Looking through crystals of space group R3m for a given minimum direct gap

So here's the problem: of 11 crystals of space group R3m, which one has a minimum direct gap of 0.41 eV, to within 0.09 eV? We'll compute the minimum direct gap one candidate at a time, with PBEsol in Quantum ESPRESSO. So before starting, here is the mean nearest-neighbour distance of each candidate, as found in earlier calculations.

| candidate | mean nearest-neighbour distance (Å) |
|---|---|
| MgCd3SeS3 | 2.4962 |
| Al2GaInN4 | 1.9260 |
| AlGa4As3P2 | 2.3942 |
| Al3InP4 | 2.3808 |
| B2AsP | 1.9877 |
| Ge5Te2Se2S | 2.7093 |
| Sc2ZnO4 | 2.0075 |
| Zn3Cd5Se7S | 2.5196 |
| GePbSeS | 2.7789 |
| Mg2SeS | 2.4776 |
| BaTi2PbO6 | 2.0260 |

The choice is guided by earlier results for crystals of space group R3m, in which a larger mean nearest-neighbour distance mostly came with a smaller minimum direct gap.

We start with Sc2ZnO4, and its minimum direct gap comes out at 2.98 eV.

The result is above the target, so we pick a crystal with a larger mean nearest-neighbour distance, namely GePbSeS at 2.7789 Å, and get 0.17 eV.

Using a straight line through the two latest results, we'd want a mean nearest-neighbour distance of about 2.7130 Å. Among those left, Ge5Te2Se2S is nearest at 2.7093 Å, and its result is 0.36 eV.

This result falls within the tolerance, which makes this crystal the one being looked for.